Target: a volume per atom of 9.49 Å³ for TiN (rock salt), within 0.02 Å³. The biaxial strain in the (001) plane is varied. Runs use MEAM in LAMMPS. Runs are available only at -1.5, -0.75, 0, +0.75 and +1.5 %.

First run: -1.5 %, giving 9.39 Å³.
The value so far is too low. Since stretching a crystal usually gives it more volume, the next setting is -0.75 %. It gives 9.50 Å³.
This meets the target of 9.49 Å³. No further runs.